Question: at which biaxial strain in the (0001) plane does the density of CuSe (P6_3/mmc) reach 5.709 g/cm³, within 0.010 g/cm³? Calculations with PBE in VASP are used to answer it. Only the following settings can be checked: -0.75, 0, +0.75 and +1.5 %.

Run 1 was made at 0 % and gave 5.745 g/cm³. So far the value is too high, and stretching a crystal usually lowers its density. On that basis +0.75 % is next. Outcome: 5.677 g/cm³. No available setting meets the target. Neighbours 0 % and +0.75 % bracket 5.709 g/cm³, yet both miss the tolerance. Closest: +0.75 %, at 5.677 g/cm³. Linear interpolation puts the target at about +0.40 %.